The biaxial strain in its plane at which the mean nearest-neighbour distance of BiSbTe3 (single layer) reaches 3.0754 Å, within 0.0020 Å, is determined from calculations with PBEsol in GPAW. The settings accessible to the calculations are restricted to 0, +1.5, +3 and +4.5 %.

The initial run is performed at 0 % and gives 3.0334 Å.

The last value was found to be too low. This points to the side of +3 %, because stretching a crystal usually moves its atoms apart, and a value of 3.0619 Å was obtained with that setting.

The last two runs define a straight line that meets the target near +4.4 %. The closest setting that can be used is +4.5 %, which gives 3.0768 Å.

This is within the tolerance of the target, 3.0754 Å, and the search was ended after three runs.